**Finding the biaxial strain in the (001) plane that gives TiAs (rock salt) a chosen volume per atom**

The aim here is a volume per atom of 16.334 Å³ for TiAs (rock salt), to within 0.090 Å³, by adjusting the biaxial strain in the (001) plane. Each trial is a calculation with PBE in the unnamed plane-wave code. Only the following settings can be computed: -4.5, -3, -1.5 and 0 %.

The search opens at 0 %, with a result of 17.468 Å³. It is known that stretching a crystal usually gives it more volume. Because the result obtained so far is too high, the next run uses -1.5 %, and it yields 17.018 Å³. The direction was right and the step too small. At -4.5 %, further along, the result is 16.134 Å³. Since the runs at -4.5 % and -1.5 % bracket the target, we try -3 %, which lies between them, and get 16.568 Å³. Here the search comes up empty. The results for -4.5 % and -3 % lie on either side of 16.334 Å³, and there is no setting between them to try. Neither is within the tolerance, though -4.5 % is the closer one, with 16.134 Å³. Joining the two results with a straight line gives an estimate of about -3.8 %.